Reaching a set bulk modulus in ZnSe (wurtzite) by adjusting the share of Zn replaced by Mg

For ZnSe (wurtzite), the share of Zn replaced by Mg is varied until the bulk modulus reaches 51 GPa within 1 GPa. Each run is a PBEsol calculation in VASP 6.6.1. Results are available for 0, 25, 50, 75 and 100 %, and nowhere in between.

At 25 %, the starting run gives 60 GPa.

Too high so far. A single point cannot tell which way the value moves, so another run is made at 75 %, giving 51 GPa.

Since this lies within the tolerance of the target, no further runs are needed.